**TiSnPb2O6 (P4mm): reaching a set band gap by adjusting biaxial strain in the (110) plane**

For TiSnPb2O6 (P4mm), I want to know at which biaxial strain in the (110) plane the band gap equals 1.420 eV to within 0.020 eV. I run CP2K 2026.2 with PBE at a series of settings to find out. Before these calculations, the structures had been relaxed with PBEsol. My runs are restricted to 0, +1.2, +2.4 and +3.6 %.

At 0 % I get 1.571 eV. Since the first value, taken at one end of the available settings, was too high, the remaining candidates all lie on a single side. Next comes +2.4 %, and it gives 1.424 eV. Since this is within the tolerance, no further runs were needed.